Using PBEsol in VASP 6.6.1, I searched for the thickness of a film with (11-20) faces at which MgBeO2 (P3m1) has an electron affinity of 2.151 eV, within 0.020 eV. My runs can be set up at 4.5, 7.5, 10.5 and 13.5 Å and nowhere else.

The first run, at 10.5 Å, gives 1.774 eV.
This is below the target. To learn which way to go, I made a second run at 13.5 Å and obtained 1.728 eV.
The step took the result away from the target, so I tried 7.5 Å instead, which gives 1.881 eV.
The change went the right way but fell short. Going further, to 4.5 Å, gives 2.151 eV.
The result meets the target of 2.151 eV within the tolerance, so the search ends after four runs.